Sought: one of 10 crystals that contain gallium with a formation energy of -2.3525 eV/atom, within 0.0900 eV/atom. Candidates are calculated one at a time with PBEsol in VASP 6.6.1.

The volume per atom of each candidate, known from earlier calculations, is listed below.

```
candidate	structure	volume per atom (Å³)
LiGa2Au	Heusler	15.58
Ga5InAs2P4	P1	21.70
Sc2Al2GaSb5	Cm	31.16
AlGaIn2AsP3	Cm	23.33
NbCr2Ga	Ama2	13.42
ScGaBi2O6	R-3	12.67
ScGa2InO6	P-3m1	11.28
Ga4W	Immm	16.83
Ga4SbAsP2	R3m	22.75
ScAlGa2O6	R-3	10.27
```

Among crystals that contain gallium, those with a larger volume per atom have mostly had a higher formation energy in earlier results, and the search uses this.

Starting with LiGa2Au gives a formation energy of -0.3361 eV/atom.

This is too high, so the next candidate has a smaller volume per atom: ScAlGa2O6, with 10.27 Å³. It gives -2.5913 eV/atom.

The last two results, joined by a straight line, suggest a volume per atom of about 10.83 Å³. The nearest candidate still available is ScGa2InO6 at 11.28 Å³. It gives -2.3139 eV/atom.

The result is within the tolerance. This crystal is the one sought, found after three runs.